Calculations with PET-OMat-S+D3(BJ) in UPET serve to determine the biaxial strain in the (100) plane at which Sb2Se3 (Pnma) reaches a density of 6.17 g/cm³, within 0.01 g/cm³. Calculations can be carried out only at the following settings: -3, -2, -1 and 0 %.

At 0 %, the first run gives 6.05 g/cm³. Physically, stretching a crystal usually lowers its density. The value so far being too low, the next run uses -1 % and produces 6.11 g/cm³.

A straight line through the last two runs reaches the target at about -2.0 %. The nearest available setting is -2 %, which gives 6.17 g/cm³. That result lies within the tolerance, so the search stops here after three runs.